I looked for the share of Be replaced by Zn at which the mean nearest-neighbour distance of BeO (wurtzite) comes to 1.986 Å, within 0.020 Å, using PBE in Quantum ESPRESSO. Settings other than 0, 16.7, 50, 83.3 and 100 % cannot be run.

Starting at 50 % gives 1.743 Å.

This is below the target, and the direction is not yet known. A second run at 16.7 % gives 1.680 Å.

The last step increased the distance to the target. At 83.3 %, on the other side, the result is 1.856 Å.

Right direction, too short a step. Going further, to 100 %, gives 1.998 Å.

The result is within the tolerance. The search is finished after four runs.

Interpolated between the runs, the value 1.986 Å falls at about 98.6 %.

The table lists every run from the steps above, in order.

| share replaced (%) | mean nearest-neighbour distance (Å) |
|---|---|
| 50 | 1.743 |
| 16.7 | 1.680 |
| 83.3 | 1.856 |
| 100 | 1.998 |